## The pressure required for a given volume per atom of CdSe (zinc blende)

This entry determines the pressure at which CdSe (zinc blende) attains a volume per atom of 26.72 Å³, within a tolerance of 0.09 Å³. The calculations use PBEsol and were run in Quantum ESPRESSO 7.5. The available settings are restricted to 0, 1, 2, 3 and 4 GPa, and no intermediate values can be computed.

The search begins at 0 GPa, where the value obtained is 28.12 Å³.

The value obtained so far is too high. Since pressure lowers the volume per atom, the next run is made at 1 GPa, which gives 27.61 Å³.

A linear estimate from the last two results places the target near 2.7 GPa. The run is therefore made at 3 GPa, the closest setting available, and yields 26.72 Å³.

It agrees with the target of 26.72 Å³ within the tolerance, which concludes the search.